Search among films with (100) faces that contain phosphorus for a target work function

Which of 11 films with (100) faces that contain phosphorus has a work function of 5.3 eV, within 0.1 eV? The work function is calculated with PBEsol in GPAW 26.7.0, one candidate at a time.

The table below lists the mean nearest-neighbour distance of each candidate, taken from earlier calculations.

```json
[
  {"candidate": "MoP2(100)", "crystal structure": "C2/m", "film": "14.7 Å", "mean nearest-neighbour distance (Å)": 2.39},
  {"candidate": "SrSnP(100)", "crystal structure": "P4/nmm", "film": "6.5 Å", "mean nearest-neighbour distance (Å)": 2.62},
  {"candidate": "NbAsP(100)", "crystal structure": "C2/m", "film": "11.9 Å", "mean nearest-neighbour distance (Å)": 2.45},
  {"candidate": "BaRh2AsP(100)", "crystal structure": "I4mm", "film": "7.9 Å", "mean nearest-neighbour distance (Å)": 2.51},
  {"candidate": "RuP2(100)", "crystal structure": "Pnnm", "film": "10.2 Å", "mean nearest-neighbour distance (Å)": 2.25},
  {"candidate": "TaVP2(100)", "crystal structure": "Imm2", "film": "9.6 Å", "mean nearest-neighbour distance (Å)": 2.37},
  {"candidate": "AlSn2P3(100)", "crystal structure": "–", "film": "12 Å, Al at the surface", "mean nearest-neighbour distance (Å)": 2.48},
  {"candidate": "Al2BP3(100)", "crystal structure": "I-4m2", "film": "5.4 Å", "mean nearest-neighbour distance (Å)": 2.17},
  {"candidate": "In3AsP2(100)", "crystal structure": "I4/mmm", "film": "7.8 Å", "mean nearest-neighbour distance (Å)": 2.65},
  {"candidate": "Mn3BP2(100)", "crystal structure": "–", "film": "8 Å, B at the surface", "mean nearest-neighbour distance (Å)": 2.15},
  {"candidate": "CeIr2P2(100)", "crystal structure": "P4/nmm", "film": "6.2 Å", "mean nearest-neighbour distance (Å)": 2.46}
]
```

In earlier results for films with (100) faces that contain phosphorus, crystals with a larger mean nearest-neighbour distance mostly show a smaller work function, and the candidates are chosen accordingly. AlSn2P3(100) is the first candidate. Its work function is 4.7 eV. Since the result is too low, TaVP2(100) is chosen for its smaller mean nearest-neighbour distance (2.37 Å). It gives 4.8 eV. RuP2(100) follows, as its mean nearest-neighbour distance of 2.25 Å is smaller and the last result was too low. The result is 5.0 eV. Too low. Next comes Al2BP3(100), whose mean nearest-neighbour distance is smaller at 2.17 Å, and it gives 5.3 eV. That value lies within the tolerance, and the search among crystals ends here after four runs.